We ask at which biaxial strain in the (0001) plane the density of SiGe2Sn (R3m) reaches 4.91 g/cm³, within 0.01 g/cm³. We answer this with PET-OMAD-S calculations in UPET. Calculations are available only at 0, +1, +2 and +3 %.

Our first run uses +1 % and returns 4.84 g/cm³.

The current result is too low. It is known that stretching a crystal usually lowers its density. This points to 0 %, which yields 4.91 g/cm³.

With this result inside the tolerance, the search stops.